Which biaxial strain in the (110) plane gives RbF (rock salt) a density of 3.748 g/cm³, within 0.007 g/cm³? We find out by calculation with PBE in the unnamed code. Runs are available only at -3, -2, -1 and 0 %.

The starting point is 0 %. There the value is 3.663 g/cm³.
So far the value is too low. We know that stretching a crystal usually lowers its density. The search therefore moves to −1 %. The result is 3.707 g/cm³.
A linear estimate from the last two runs points to about −1.9 %. The closest setting we can use is −2 %. The result there is 3.752 g/cm³.
This meets the target. At −2 %, the value is 3.752 g/cm³. The search took three runs.